Out of 12 films with (110) faces, we look for one with an ionisation energy of 5.51 eV, within 0.10 eV, and compute the ionisation energy one candidate at a time with PBE in VASP 6.6.1.

From earlier calculations we already have the band gap of each candidate, and we put them in a table.

```
candidate,crystal structure,film,band gap (eV)
AgInTe2(110),I-42d,4.6 Å,1.5
Ge2N2O(110),Imm2,11.8 Å,1.7
ZnSe(110),–,"12 Å, Se at the surface",1.6
YSc2GaN4(110),–,"10 Å, Ga at the surface",0.2
LiGaO2(110),P4/mmm,8.5 Å,0.7
ScCoTe(110),half-Heusler,10.7 Å,0.1
KI(110),CsCl type,6.1 Å,3.1
HfSiO4(110),I4_1/amd,11.7 Å,4.5
TaAlO4(110),I4_1md,4.6 Å,3.9
CsCl(110),rock salt,12.5 Å,4.1
Pb2TeS(110),P4/mmm,6.3 Å,1.0
ZrSiO4(110),I4_1/amd,7.1 Å,4.1
```

If we look at earlier results for films with (110) faces, a larger band gap mostly comes with a higher ionisation energy. We choose the next candidate with that in mind. First up is Pb2TeS(110). It comes out at 4.49 eV. That lands too low. We choose Ge2N2O(110), which has a larger band gap of 1.7 eV, and get 6.81 eV. We take a linear estimate through the last two results: a band gap of about 1.3 eV. The best match left is AgInTe2(110), at 1.5 eV, which gives 5.41 eV. That matches what we want, so this crystal is our answer.